## The strain along [001] under uniaxial stress at which Fe3Co3Ni5Pt (Pm) reaches the volume per atom I was after

For Fe3Co3Ni5Pt (Pm), I searched for the strain along [001] under uniaxial stress that sets its volume per atom to 11.317 Å³, within 0.005 Å³, using EAM in LAMMPS. I could only run the calculations at -2.4, -1.2, 0, +1.2 and +2.4 %, so the answer has to come from those settings.

The first calculation, at +2.4 %, comes out at 11.345 Å³.

So far the value was too high. It is well established that stretching a crystal usually gives it more volume, so the next setting to try was +1.2 %, and it gave 11.315 Å³. That is close enough to the target of 11.317 Å³, so the search ends after two runs.